We determine, with PBEsol in VASP, the strain along [001] under uniaxial stress at which Zn2Cd3Se2S3 (Cm) attains a mean nearest-neighbour distance of 2.4379 Å to within 0.0005 Å. Calculations are available only at 0, +0.75, +1.5 and +2.25 %.

A first calculation at 0 % yields 2.4286 Å.

The value is too low. Since stretching a crystal usually moves its atoms apart, the next setting is +0.75 %, which gives 2.4318 Å.

A linear estimate from the last two runs points to about +2.18 %. We run the nearest setting, +2.25 %, and obtain 2.4378 Å.

With this result within tolerance, the search for 2.4379 Å ends.